Finding the biaxial strain in the (0001) plane at which SiGe3 (P3m1) attains a chosen minimum direct gap

This section concerns the biaxial strain in the (0001) plane needed for the minimum direct gap of SiGe3 (P3m1) to reach 1.002 eV, within a tolerance of 0.040 eV. I ran HSEsol calculations in VASP 6.6.1 at successive settings. For the geometries, I used structures relaxed beforehand with a different method, r2SCAN. Calculations can be carried out only at the following settings: -1.5, 0, +1.5 and +3 %.

My first run used 0 % and gave a value of 0.777 eV. With the result below the target and no direction yet known, I tried -1.5 % next, which gave 0.981 eV. This is close enough to 1.002 eV to fall within the tolerance, so no further runs were needed.